Among 10 crystals that contain zinc, I want one whose elastic constant C11 is 64.13 GPa, within 1.00 GPa. I run RPBE in SIESTA 5.4.2, one candidate after another.

The mean nearest-neighbour distance of every candidate is already known from earlier calculations. I list them here.

```
candidate       structure  mean nearest-neighbour distance (Å)
ZnTe          zinc blende                                 2.71
ZnHgSeS               R3m                                 2.47
Mg2Zn3Cd2Se7          R3m                                 2.57
ZnCd2Te2S            P3m1                                 2.71
Zn2SeS              P-4m2                                 2.43
ZnSe          zinc blende                                 2.52
ZnCdSeS               R3m                                 2.46
ZnTe             wurtzite                                 2.71
CaLiZn2             F-43m                                 2.91
MgZnSeS               R3m                                 2.45
```

For crystals that contain zinc, I know from earlier results that the elastic constant C11 is mostly lower when the mean nearest-neighbour distance is larger. I pick candidates accordingly.

1. The first calculation, for ZnTe (wurtzite), gives 72.72 GPa.
2. Too high. Moving to a larger mean nearest-neighbour distance, the next choice is CaLiZn2 (2.91 Å), which yields 64.66 GPa.

This crystal meets the target. Done after two runs.